### Finding the share of Si replaced by Ge that gives ZnSiS3 (single layer) a chosen mean nearest-neighbour distance

For ZnSiS3 (single layer), the task is to find the share of Si replaced by Ge at which the mean nearest-neighbour distance equals 2.329 Å to within 0.002 Å. The runs below are LDA calculations done in CP2K. Keep in mind that the settings are fixed in advance. Only 0, 33.3, 66.7 and 100 % can be used.

We start at 33.3 %. This gives 2.286 Å.

The value is below the target. With only one run, the direction is not yet known, so we try 0 % next, which gives 2.284 Å.

The value moved in the wrong direction, so we try 100 %, on the opposite side. It gives 2.328 Å.

This meets the tolerance, and the search finishes.